Among 14 chlorine-doped crystals, which one has a change in volume per atom close to 4.247 %? We accept anything within 0.200 %. Each run is a PBEsol calculation in VASP. The table below lists the distance to the site's neighbours for each candidate. These values come from earlier calculations.

```
candidate  crystal structure                                                                 defect  mean distance to neighbours (Å)
Ag2IBr                   R3m                                             Cl-doped, cell of 28 atoms                           2.5929
InAgSe2                 P3m1                                             Cl-doped, cell of 36 atoms                           2.7064
MgCd2SeS2                 Cm  Cl-doped, −2.4% biaxial strain in the (11-20) plane, cell of 24 atoms                           2.6657
Cu2S                I4_1/amd   Cl-doped, +0.75% biaxial strain in the (001) plane, cell of 24 atoms                           2.3423
Mg3TeSeS                Imm2                                             Cl-doped, cell of 30 atoms                           2.6785
PtRuO4                  Cmmm                                             Cl-doped, cell of 24 atoms                           2.1991
VCu3Se4                P-43m                                             Cl-doped, cell of 32 atoms                           2.4245
Sr2NiWO6                I4/m                                             Cl-doped, cell of 30 atoms                           2.3644
TiO2                  P6_222                                             Cl-doped, cell of 27 atoms                           2.3613
Cd2SeS                  R-3m                                             Cl-doped, cell of 28 atoms                           2.8863
MnP2O6                 P-31m                                             Cl-doped, cell of 27 atoms                           2.2313
Zn3Se2S                 P3m1                                             Cl-doped, cell of 24 atoms                           2.5623
TiN                rock salt                                             Cl-doped, cell of 32 atoms                           2.3653
HfB2                  P6/mmm                                             Cl-doped, cell of 24 atoms                           2.1595
```

For chlorine-doped crystals, a larger distance to the site's neighbours mostly goes with a smaller change in volume per atom. That is what earlier results show. So it guides which candidate we pick. The first candidate is Cl-doped Ag2IBr. Its change in volume per atom comes out at -0.855 %. That is too low. So we want a crystal whose distance to the site's neighbours is smaller. We take Cl-doped HfB2, with a distance to the site's neighbours of 2.1595 Å. It gives 4.778 %. Fit a line through the two latest results. It suggests a distance to the site's neighbours of roughly 2.2004 Å. Among the rest, Cl-doped PtRuO4 is closest with 2.1991 Å. That gives 4.173 %. This meets 4.247 % within the tolerance. So the search has found its crystal.